### Which biaxial strain in the (001) plane gives WMo (CsCl type) the mean nearest-neighbour distance I wanted

At what biaxial strain in the (001) plane does WMo (CsCl type) reach a mean nearest-neighbour distance of 2.757 Å, within 0.002 Å? I worked it out with EAM calculations in LAMMPS. The only settings I can do runs at are -0.75, 0, +0.75 and +1.5 %.

At 0 % the first calculation gives 2.744 Å. At this point the value is too low. Since stretching a crystal usually moves its atoms apart, I moved to +0.75 %, which gave 2.752 Å. The straight line through the last two results hits the target around +1.22 %. The closest setting is +1.5 %, and that gives 2.761 Å. The target of 2.757 Å lies between the results for +0.75 % and +1.5 %, which are neighbouring settings, but neither result is within the tolerance. The closer one is +1.5 %, with 2.761 Å. A straight line between the two results reaches the target at about +1.17 %.

To sum up, here is each run in the sequence I carried them out:

```
strain (%)	mean nearest-neighbour distance (Å)
0	2.744
0.75	2.752
1.5	2.761
```